We are looking for a crystal among 15 crystals of space group Pm-3 whose lattice parameter a is 5.274 Å to within 0.030 Å. The lattice parameter a is calculated for one candidate after another, using PET-OMat-S in UPET. For each candidate we already know the mean atomic mass, as the following table shows.

\begin{tabular}{lr}
\hline
candidate & mean atomic mass (u) \\
\hline
Cr6InSi & 57 \\
AlGaW6 & 150 \\
TiAlMo6 & 81 \\
Mn6FePd & 61 \\
Nb6BiSb & 111 \\
CoRhMo6 & 92 \\
Ti6ZnNi & 51 \\
Nb6AlSn & 88 \\
Nb6InSn & 99 \\
Nb6ZnNi & 85 \\
Nb6GaSn & 93 \\
CoAgMo6 & 93 \\
Cr6GaPb & 74 \\
V6CoRh & 58 \\
CoIrW6 & 169 \\
\hline
\end{tabular}

To choose among the candidates, we relied on a trend seen in earlier results for crystals of space group Pm-3: a higher mean atomic mass mostly goes with a larger lattice parameter a.

1. First we calculate TiAlMo6, which gives 5.004 Å.
2. The result is below the target. Following the rule of thumb, we turn to a higher mean atomic mass and try Nb6BiSb (111 u), which gives 5.357 Å.
3. Drawing a straight line through the last two results, we expect the target near a mean atomic mass of 104 u. The closest remaining candidate is Nb6InSn (99 u), which yields 5.334 Å.
4. That lies above the target, so we move to Nb6GaSn, which has a lower mean atomic mass of 93 u. The calculation gives 5.265 Å.

That matches the target of 5.274 Å, and so this crystal is the one sought. The search took four runs in total.